To find a crystal with an ionisation energy of 5.0 eV (within 0.1 eV) among 10 films with (100) faces, I ran PBE+D3 calculations in VASP, one candidate after another. The crystal structures themselves come from an earlier relaxation with PBE.

From earlier calculations, the band gap of each candidate is as follows:

| candidate | crystal structure | film | band gap (eV) |
|---|---|---|---|
| Mg2SnO4(100) | Pbam | 7.8 Å | 1.679 |
| SrI2(100) | Pnma | 6.3 Å | 3.986 |
| AlGa2P3(100) | Imm2 | 11.7 Å | 1.247 |
| SiO2(100) | P4_12_12 | 10.2 Å | 2.195 |
| AlGaInAs3(100) | Imm2 | 8.3 Å | 1.041 |
| Si2PbC3(100) | Imm2 | 9.8 Å | 0.195 |
| Na4AgCl5(100) | Immm | 8.0 Å | 2.528 |
| Al2InAs2P(100) | Imm2 | 8.2 Å | 1.238 |
| Al2AsP(100) | P-4m2 | 17.9 Å | 1.005 |
| GaCuS2(100) | Pmn2_1 | 5.7 Å | 1.004 |

Past results for films with (100) faces show the band gap and ionisation energy rising together for the most part, with a larger band gap generally meaning a higher ionisation energy. That shaped the order of the search.

The first candidate was SiO2(100), with an ionisation energy of 7.1 eV. Since the result is above the target, I picked Si2PbC3(100), whose band gap is smaller, at 0.195 eV. It came out at 5.0 eV. So this is the crystal in question, and the search ended after two runs.